For LaHg2 (P6/mmm), the biaxial strain in the (0001) plane is sought at which its density of states near the Fermi level comes to 0.870 states/eV per atom, within 0.005 states/eV per atom, by means of AM05 calculations performed with Elk. The geometries were not relaxed anew here, but taken from an earlier relaxation with PBE. Calculations are available only at -3, -2, -1 and 0 %, so the answer can be given only in terms of these settings.

The first setting tried is −2 %, which gives 0.835 states/eV per atom. The result falls short of the target, and because one run gives no indication of direction, a second run at 0 % is needed. It returns 0.761 states/eV per atom. A straight line through the last two runs reaches the target at about −2.9 %. The nearest available setting is −3 %, which gives 0.871 states/eV per atom. No further calculation is required, as this result already lies within the tolerance.